Among 10 crystals of space group C222, one is sought whose maximum zone-centre phonon frequency without LO shift equals 207.2 cm⁻¹ within 20.0 cm⁻¹. The candidates are calculated one after the other with MACE-MPA-0 in MACE.

Earlier calculations provide the volume per atom for every candidate, as shown below.

| candidate | volume per atom (Å³) |
|---|---|
| Ge2BiSb3Te8 | 32.648 |
| In8AgAu | 25.760 |
| ZrHf3O8 | 14.441 |
| ZrGe2O6 | 19.898 |
| Al4Ni2W3 | 14.086 |
| Ta2VSi6 | 13.969 |
| MgAuPb8 | 30.739 |
| CoAuSn8 | 24.247 |
| Ge2BiSb3S8 | 23.958 |
| Zr4Ta4SiCN4 | 13.978 |

Among crystals of space group C222, the maximum zone-centre phonon frequency without LO shift has in earlier results mostly fallen as the volume per atom rises, and the search is guided accordingly.

The first crystal calculated is ZrHf3O8, with a result of 702.2 cm⁻¹.

The value is too high. Taking MgAuPb8 next, whose volume per atom is 30.739 Å³ and thus larger, gives 195.8 cm⁻¹.

This lies within the tolerance, and the crystal is accordingly the one sought.